I tried to determine the biaxial strain in the (0001) plane at which VAsCl (P3m1) reaches an in-plane stress of -3.179 GPa, allowing a deviation of 0.200 GPa. All runs were done with PBE+D3(BJ) in VASP 6.6.1. My calculations are limited to the settings -2, -1, +1 and +2 %.

I began with a run at +1 %, which gave 1.079 GPa. The value so far was too high. Since more stretching needs more tensile stress, I moved to -1 %, which gave -1.466 GPa. I drew a straight line through my last two results, which crosses the target near -2.3 %. The nearest setting available was -2 %, giving -3.194 GPa. That is close enough to the target of -3.179 GPa, and the search ended after three runs.